I searched for the biaxial strain in the (111) plane at which the volume per atom of BaTiO3 (cubic perovskite) is 13.211 Å³, give or take 0.050 Å³, using PBE+U in VASP 6.6.1. Keep in mind that the calculations can only be done at -1.2, 0, +1.2 and +2.4 %.

First I tried 0 % and got 13.294 Å³. With the current value too high, and given that stretching a crystal usually gives it more volume, the sensible next step was -1.2 %. It produced 13.059 Å³. Neither of the adjacent settings -1.2 % and 0 % gets within the tolerance, although 13.211 Å³ lies between what they give. The best of them is 0 %, with 13.294 Å³. By linear interpolation the target would be reached at about -0.4 %, which is not one of the available settings.